Target effective hole mass in crystals that contain niobium

Using PBEsol in Quantum ESPRESSO 7.5, the effective hole mass is calculated for candidates from 11 crystals that contain niobium in turn until one lies within 0.10 mₑ of 1.10 mₑ.

The table lists the band gap of each candidate, taken from earlier calculations.

\begin{tabular}{lrr}
\hline
candidate & structure & band gap (eV) \\
\hline
YNbO4 & P2\_1/c & 2.2 \\
Ba2ScNbO6 & Amm2 & 1.4 \\
NbInC2 & P6\_3mc & 0.4 \\
SrLi2Nb2O7 & I4/mmm & 1.6 \\
LaScTaNbO8 & P1 & 3.5 \\
NbVAg6O8 & C2 & 0.9 \\
NbGaO4 & Pmc2\_1 & 2.1 \\
Nb2PbO6 & P-31m & 2.0 \\
YNbSi2O8 & I-4 & 2.8 \\
Y2TaNbO8 & C2 & 3.6 \\
Sc2TaNbO8 & P1 & 2.8 \\
\hline
\end{tabular}

The choice is guided by earlier results for crystals that contain niobium: a larger effective hole mass is mostly found where the band gap is larger. The first candidate is YNbO4, with an effective hole mass of 4.25 mₑ. Since the value is above the target, a crystal with a smaller band gap is chosen next. This is NbVAg6O8 (0.9 eV), which gives 1.30 mₑ. The result is too high, so the next candidate has a smaller band gap: NbInC2, at 0.4 eV. It gives 0.65 mₑ. No remaining candidate has a band gap between 0.4 eV and 0.9 eV, which is where the results and the search rule place the wanted crystal. The search therefore ends without a match after three runs. Of the crystals computed, NbVAg6O8 came closest, with 1.30 mₑ.